This memo sets out a search among 12 crystals that contain zinc for a band gap of 3.47 eV within 0.10 eV, calculating one candidate at a time with mTASK in VASP. All structures were first relaxed at the r2SCAN level. Each candidate's mean atomic mass is known in advance, as shown here.

| candidate | mean atomic mass (u) |
|---|---|
| ZnTe (NiAs type) | 96 |
| MgZnSe2 (R3m) | 62 |
| MgZnS2 (R3m) | 38 |
| MgZn2O3 (Cmc2_1) | 34 |
| ZnCd2O3 (Cmc2_1) | 56 |
| ZnCd2Se3 (P3m1) | 88 |
| ZnTe (zinc blende) | 96 |
| ZnCdO2 (Cm) | 52 |
| ZnO2 (Pa-3) | 32 |
| Zn3CdS4 (P-43m) | 55 |
| ZnS (zinc blende) | 49 |
| Zn2GaAgSe4 (I-42m) | 78 |

For crystals that contain zinc, previous results indicate that the band gap is mostly smaller where the mean atomic mass is higher. The choice of the next candidate follows this trend.

We began with ZnCd2Se3, which gives 2.25 eV. The value falls short of the target. We therefore moved to MgZnSe2, whose mean atomic mass is lower at 62 u, and obtained 3.51 eV. The result lies within tolerance of the target of 3.47 eV, so the search closes with this crystal.